Here the question is which of 10 crystals of four elements reaches a formation energy of −0.49 eV/atom, within 0.05 eV/atom. We answer it by calculating one candidate after another with LDA in SIESTA 5.4.2.

The table below collects the mean nearest-neighbour distance of every candidate, taken from earlier calculations.

```
candidate	structure	mean nearest-neighbour distance (Å)
Ni3PtSi2Ge2	Pm	2.3081
In3B2As3P2	R3m	2.2718
TaNb3Sb2As2	Pmm2	2.6565
Ti2SnPbO6	P4/mmm	2.1005
In4CoAg6Au	Cm	2.7892
Al2GaInN4	Cm	1.9167
HfTa2W2C5	C2/m	2.1661
Ga4InSb3As2	R3m	2.5591
Zr2TiTaSi4	Pmm2	2.5966
Nb3Ag2TeS6	Amm2	2.4591
```

Earlier results indicate that, within crystals of four elements, the formation energy is mostly higher where the mean nearest-neighbour distance is larger. This trend guides the selection.

The first candidate is Al2GaInN4, and its formation energy is −1.26 eV/atom.

The result falls short of the target. We turn to a crystal with a larger mean nearest-neighbour distance, HfTa2W2C5 with 2.1661 Å, and obtain −0.50 eV/atom.

This crystal fits the target of −0.49 eV/atom, and the search concludes after two runs in total.